Calculations with PBEsol in VASP are used to find the share of Zn replaced by Mg for which Zn3Cd3Se2S4 (P3m1) attains a mean nearest-neighbour distance of 2.50 Å, to within 0.01 Å. The settings considered here are restricted to 0, 33.3, 66.7 and 100 %.

At 0 %, a value of 2.42 Å is obtained. The first calculation used the setting at one end of the range and gave a value below the target. The search was accordingly restricted to the remaining side, where 33.3 % yielded 2.44 Å. Since the target was approached but not reached, the setting is moved further, to 100 %, resulting in 2.50 Å. With this value, the target of 2.50 Å is met within the tolerance, so the search was ended after three runs.